Here, 15 crystals of space group I4mm that contain oxygen are candidates, and the task is to find one whose band gap is 1.681 eV, within 0.100 eV. Band gap is calculated for each in turn with r2SCAN in GPAW 26.7.0. Relaxation of the structures had been done with PBE in advance. The mean atomic mass of each candidate is already known and is listed below.

| candidate | mean atomic mass (u) |
|---|---|
| YGaPbO4 | 61.40 |
| CaYGaO4 | 37.53 |
| ScBiTeO2 | 82.71 |
| BaLaGaO4 | 58.57 |
| MgTi2PbO6 | 42.32 |
| Ba3Ti4PbO12 | 50.13 |
| WSnO5 | 54.65 |
| TiWO5 | 44.53 |
| SrYGaO4 | 44.32 |
| BaTi4Pb3O12 | 57.12 |
| YMgGaO4 | 35.28 |
| CaTi2PbO6 | 43.90 |
| ScBiSeO2 | 72.98 |
| BaTi2PbO6 | 53.63 |
| SrTi2PbO6 | 48.65 |

Earlier results for crystals of space group I4mm that contain oxygen show that those with a higher mean atomic mass mostly have a smaller band gap, and this guides the choice.

First, WSnO5 is calculated, giving 2.512 eV.

Too high. Next comes YGaPbO4, whose mean atomic mass is higher at 61.40 u, and it gives 1.941 eV.

ScBiSeO2 follows, as its mean atomic mass of 72.98 u is higher and the last result was too high. The result is 1.671 eV.

The search is complete, since this crystal's result is within the tolerance.